Among 12 crystals of space group P6/mmm, we look for one with a density of 11.2 g/cm³ ± 0.4 g/cm³. Candidates are calculated one by one with PET-MAD-S 1.6 in UPET 0.3.1. The table lists the known mean atomic mass of each candidate.

| candidate | mean atomic mass (u) |
|---|---|
| NbAl2 | 48.96 |
| YP2 | 50.28 |
| TlSb2 | 149.30 |
| BaAu2 | 177.09 |
| YHg2 | 163.36 |
| LiGa2 | 48.80 |
| HfSi2 | 78.22 |
| CaW6O18 | 57.24 |
| Al3Mo4 | 66.39 |
| BaSrAu10 | 182.89 |
| ZrB2 | 37.61 |
| NbAu2 | 162.28 |

Guide: among crystals of space group P6/mmm, earlier results link a higher mean atomic mass with a higher density in most cases.

The search starts with HfSi2, which gives 8.1 g/cm³.

Since the value is too low, the next candidate has a higher mean atomic mass: TlSb2, with 149.30 u. Result: 8.6 g/cm³.

Too low, so next a crystal with a higher mean atomic mass: BaSrAu10, at 182.89 u. It gives 13.9 g/cm³.

A linear estimate puts the target at a mean atomic mass of about 165.78 u. YHg2, at 163.36 u, is the nearest remaining candidate and gives 11.3 g/cm³.

The search is over: this is the crystal sought. Total: four runs.